# Finding the pressure at which MgZnO2 (Cm) reaches a target maximum zone-centre phonon frequency without LO shift

The task is set for MgZnO2 (Cm). At which pressure does its maximum zone-centre phonon frequency without LO shift come to 587 cm⁻¹, within 4 cm⁻¹? Calculations with PBEsol in the unnamed code are used to answer this. Runs are possible only at 0, 3, 6 and 12 GPa.

The search is started at 0 GPa. The result is 540 cm⁻¹.

Too low a value was returned by the first run. That run had been made at an extreme setting. For this reason the remaining candidates all lie on one side, and 3 GPa is taken next. The result is 563 cm⁻¹.

The target is placed at about 6.1 GPa by a straight line through the last two runs. The run at 6 GPa, the nearest setting, gives 584 cm⁻¹.

This lies within the tolerance of the target. The search is finished after three runs.